The question here is what biaxial strain in the (111) plane brings the mean nearest-neighbour distance of Mn4N (Pm-3m) to 2.0030 Å, within 0.0020 Å. Runs with PBEsol in the unnamed code are used to find it. Within this data set, results can only be looked up at -2.4, -1.2, 0 and +1.2 %.

At -1.2 %, the first calculation gives 1.9817 Å. The current value is too low, and stretching a crystal usually moves its atoms apart. The search therefore moves to +1.2 %, which gives 2.0021 Å. This meets the target of 2.0030 Å within the tolerance. The search took two runs in total.